**Target lattice parameter a of Ta2O5 (I4/mmm): search over the pressure**

This search seeks the pressure for which the lattice parameter a of Ta2O5 (I4/mmm) equals 5.233 Å within 0.002 Å. All runs are PBE calculations in CP2K 2026.2. Only the settings 0, 2.5, 5 and 7.5 GPa are available for calculation.

Run 1 is at 0 GPa and gives 5.258 Å.

The last result was too high. The relevant physical fact is that pressure usually shortens the lattice parameters. Accordingly, 5 GPa was chosen next. This run gave 5.234 Å. The target is met within the tolerance. The search ends with this run.